# Candidates with a given density from crystals of space group P6_3/mmc

The target is a density of 11.50 g/cm³, with a tolerance of 0.30 g/cm³, among 8 crystals of space group P6_3/mmc. Each candidate is calculated in turn with PBE in VASP 6.6.1. Known values of mean atomic mass for all candidates are listed here.

```
candidate,mean atomic mass (u)
SiBiS,89.71
Hf3SiC,115.11
Mg3CdS2,41.57
As3Se,75.93
K3H,29.58
Pd,106.42
TaAu3P,160.57
Nb2O,67.27
```

For crystals of space group P6_3/mmc, earlier results suggest that the density is mostly higher where the mean atomic mass is higher. Candidates are chosen with this in mind.

1. For TaAu3P, the first candidate, the result is 14.36 g/cm³.
2. Too high. The search turns to Hf3SiC, whose mean atomic mass of 115.11 u is lower, and finds 11.27 g/cm³.

The search ends here, since this crystal meets the target of 11.50 g/cm³.